We calculate the maximum zone-centre phonon frequency without LO shift of Al3GaO6 (Cm) with r2SCAN in the unnamed code at several values of the biaxial strain in the (010) plane until it equals 776 cm⁻¹ within 6 cm⁻¹. Runs are possible only at 0, +1.5, +3 and +4.5 %.

The run at +4.5 % comes out at 759 cm⁻¹. With the extreme setting the value is too low, which leaves settings on one side only. +3 % comes next and gives 766 cm⁻¹.

Drawing a straight line through the last two results gives roughly +0.9 %. The closest setting, +1.5 %, yields 794 cm⁻¹. The target 776 cm⁻¹ lies between the results for +1.5 % and +3 %, but neither is within the tolerance. Closest is +3 %, with 766 cm⁻¹. A straight line between the two reaches the target at about +2.5 %.